Screening of films with (010) faces by ionisation energy

A search was made among 12 films with (010) faces for an ionisation energy of 6.023 eV, within 0.060 eV, with each candidate calculated in turn using PBEsol in VASP. Values of the band gap for each candidate were available from earlier calculations and are listed in the following table.

| candidate | crystal structure | film | band gap (eV) |
|---|---|---|---|
| CaAgSb(010) | Pnma | 6.8 Å | 0.382 |
| Al2In2PN3(010) | Cm | 7.0 Å | 1.064 |
| GaIn2Sb3(010) | Imm2 | 13.5 Å | 0.263 |
| GaIn2SbAs2(010) | Cm | 6.4 Å | 0.202 |
| Ge2SnSe3(010) | Cm | 4.0 Å | 1.035 |
| AlGaIn2P4(010) | Cm | 4.0 Å | 1.933 |
| Zn2CdO3(010) | Imm2 | 10.0 Å | 0.787 |
| Ga2InAsP2(010) | Imm2 | 12.0 Å | 0.556 |
| Zn5SeS4(010) | Cm | 3.8 Å | 2.761 |
| MgCd2HgSe4(010) | Cm | 10.7 Å | 1.254 |
| AlGa2As2P(010) | Cm | 5.9 Å | 0.228 |
| Al2In3SbP4(010) | Cm | 4.1 Å | 1.638 |

Earlier work on films with (010) faces had shown a general tendency for a larger band gap to accompany a higher ionisation energy, and the search followed this tendency.

Ge2SnSe3(010) was calculated first, and its ionisation energy was found to be 4.911 eV. As the value fell short of the target, the next candidate was AlGaIn2P4(010), whose band gap was larger at 1.933 eV. The result was 5.737 eV. Being too low, the result led to the choice of Zn5SeS4(010), a crystal with a larger band gap of 2.761 eV, which yielded 6.011 eV. This result identified the crystal that had been sought, after three runs.